Search for the biaxial strain in the (0001) plane at which NbN (NiAs type) reaches a given c-axis product of resistivity and mean free path

Task: find the biaxial strain in the (0001) plane at which the c-axis product of resistivity and mean free path of NbN (NiAs type) reaches 17.53 ×10⁻¹⁶ Ω m², within 0.20 ×10⁻¹⁶ Ω m². Each run calculates the c-axis product of resistivity and mean free path with PBEsol in the unnamed code. The available settings are -2.4, -1.2, 0, +1.2 and +2.4 %. Runs at other settings are not possible.

Starting at 0 %, the result is 16.23 ×10⁻¹⁶ Ω m².

The value is too low. With only one run the direction is unknown, so the next run probes -1.2 % and gives 17.44 ×10⁻¹⁶ Ω m². The result lies within the tolerance of the target, and the search stops after two runs.